The aim is to identify the biaxial strain in the (0001) plane for which La2Te2S (R-3m) exhibits a minimum direct gap of 1.40 eV within 0.02 eV. The calculations employ vdW-DF-cx as implemented in SIESTA. The geometries used here were obtained from an earlier relaxation with HSE06+D3. The set of settings at which runs were possible comprises -3, -1.5, 0, +1.5 and +3 % and no others.

A first calculation is made at −3 %, giving 0.94 eV.

A result that is too low at the outermost setting leaves only one direction open. The subsequent run therefore used 0 %, for which the value was 1.25 eV.

The straight line through the preceding two runs meets the target at roughly +1.5 %. At the nearest available setting, +1.5 %, the result is 1.32 eV.

A straight line through the last two runs reaches the target at approximately +3.2 %. The nearest available setting, +3 %, gives 1.39 eV.

This falls within the tolerance, and the search is accordingly concluded.